Using PBE in CP2K 2026.2, we search for the thickness of a hydrogen-capped film with (110) faces that gives SiGe (zinc blende) a minimum direct gap of 1.253 eV, within 0.050 eV. Only the settings 3.9, 5.9, 7.9 and 9.8 Å were available for the calculations.

The first run, at 5.9 Å, gives 1.671 eV. This is too high, but a single point does not show the direction, so we make a second run at 3.9 Å. The result is 2.269 eV. Wrong direction, so we switch to 9.8 Å on the other side and get 1.242 eV. Since the result now agrees with the target within the tolerance, no further runs are needed.